**Which crystal fits? A target work function among films with (010) faces**

This search covers 13 films with (010) faces. The goal is a work function of 2.837 eV, within 0.080 eV. Candidates are calculated one at a time with PBEsol in Quantum ESPRESSO 7.5.

The table below lists the mean nearest-neighbour distance of each candidate from earlier calculations.

\begin{tabular}{lrrr}
\hline
candidate & crystal structure & film & mean nearest-neighbour distance (Å) \\
\hline
HfPtSi(010) & Pnma & 5.8 Å & 2.512 \\
Zr2Hf3C5(010) & Immm & 9.3 Å & 2.265 \\
Ti2Cr3Mo5(010) & – & 11 Å, Ti at the surface & 2.571 \\
Ti3CN2(010) & Immm & 8.5 Å & 2.037 \\
GeSn2Pb3(010) & Imm2 & 7.0 Å & 2.851 \\
V2CoSe4(010) & C2/m & 8.3 Å & 2.337 \\
ZrHfTiN3(010) & Imm2 & 6.7 Å & 2.141 \\
TaNb2C3(010) & Immm & 4.4 Å & 2.133 \\
Zr3HfNbN5(010) & Imm2 & 4.5 Å & 2.189 \\
Ta2NbCN2(010) & Amm2 & 4.6 Å & 2.008 \\
WMo(010) & Cmmm & 6.7 Å & 2.661 \\
FeCoNi(010) & Imm2 & 8.8 Å & 2.435 \\
Fe2Co2NiPt(010) & Amm2 & 5.5 Å & 2.468 \\
\hline
\end{tabular}

The choice is guided by earlier results for films with (010) faces. In those, the mean nearest-neighbour distance and the work function mostly increase together. A larger mean nearest-neighbour distance therefore points to a larger work function.

The first calculation is for ZrHfTiN3(010). It gives 2.484 eV. The result is below the target. The next candidate should have a larger mean nearest-neighbour distance. We take Zr2Hf3C5(010), whose mean nearest-neighbour distance is 2.265 Å. It gives 4.029 eV. By a straight line through the last two results, we need a mean nearest-neighbour distance of about 2.169 Å. Zr3HfNbN5(010) has 2.189 Å, the nearest value left. Its result is 2.865 eV. Zr3HfNbN5(010) gives 2.865 eV, which is within the tolerance. The search is complete after three runs.